Calculations with r2SCAN (VASP 6.6.1) are used to find the biaxial strain in the (001) plane that brings the minimum direct gap of Sc3AlN4 (P2_1/m) to 0.521 eV, within 0.020 eV. Calculations are available only at the following settings: -3.6, -2.4, -1.2 and 0 %.

The search starts at -1.2 %, giving 0.569 eV. Too high. To determine the trend, a second run is made at -3.6 %, yielding 0.339 eV. The target lies between the results at -3.6 % and -1.2 %. The intermediate setting -2.4 % gives 0.460 eV. The target of 0.521 eV falls between the results of the adjacent settings -2.4 % and -1.2 %, and neither result lies within the tolerance, so no setting qualifies. The best available is -1.2 %, giving 0.569 eV. Interpolating linearly gives an estimate of about -1.7 %.